## Setting the minimum direct gap of Ba2ZrPbO6 (Fm-3m): a search over biaxial strain in the (111) plane

Ba2ZrPbO6 (Fm-3m): the biaxial strain in the (111) plane is sought at which the minimum direct gap equals 2.815 eV within 0.020 eV. Runs use r2SCAN+rVV10 in VASP. Structures: relaxed with r2SCAN prior to these calculations. Runs are available only at -1.5, -0.75, 0, +0.75 and +1.5 %.

The first run, at +0.75 %, gives 2.600 eV. Below target, direction not yet known. A second run at -0.75 % yields 2.807 eV. The target was 2.815 eV. This result is within tolerance, and the search stops here.